This page tracks a search: what pressure brings the density of Ca3HfTiO7 (I4mm) to 5.234 g/cm³, to within 0.020 g/cm³? The calculations use SevenNet-l3i5 in SevenNet 0.13.0. The workflow accepts only 0, 4, 8, 12 and 16 GPa as settings, so the answer has to come from this list.

We start at 0 GPa and get 4.767 g/cm³. The current value is too low. Physics tells us that pressure raises the density. On that basis we pick 8 GPa next and get 5.009 g/cm³. A straight line through the last two points meets the target at roughly 15.4 GPa. At 16 GPa, the nearest setting, we get 5.222 g/cm³. This lies within the tolerance, so the search stops here after three runs.

All runs from this page appear in the following table in the order in which they were made.

| pressure (GPa) | density (g/cm³) |
|---|---|
| 0 | 4.767 |
| 8 | 5.009 |
| 16 | 5.222 |